There are 12 crystals of space group Pnma to choose from, and the target is a volume per atom of 11.03 Å³, within 0.60 Å³. Each candidate gets its own PBE calculation in VASP 6.6.1. Each candidate comes with a known mean atomic mass, shown in the following table.

```
candidate  mean atomic mass (u)
CsSrBr3                    92.0
AlGaO3                     28.9
TaNiSi                     89.2
CoRh2Si4                   53.9
CaTbFe                     85.0
AgAsS                      71.6
TbMgCo                     80.7
MgFeAs                     51.7
HfWC                      124.8
GdScO3                     50.0
CoWSi                      90.3
MnCoP                      48.3
```

Among crystals of space group Pnma, a higher mean atomic mass has mostly gone together with a larger volume per atom in earlier results, and that pattern guides the search.

To begin, CoWSi is calculated. Its volume per atom is 12.63 Å³. Since the value is above the target, CaTbFe follows, its mean atomic mass of 85.0 u being lower. It returns 27.17 Å³. Against expectation, CaTbFe lands further from the target. Clearly mean atomic mass alone does not decide the outcome, and the search continues. Since the value is above the target, MnCoP follows, its mean atomic mass of 48.3 u being lower. It returns 11.27 Å³. This crystal fits, and the search ends here.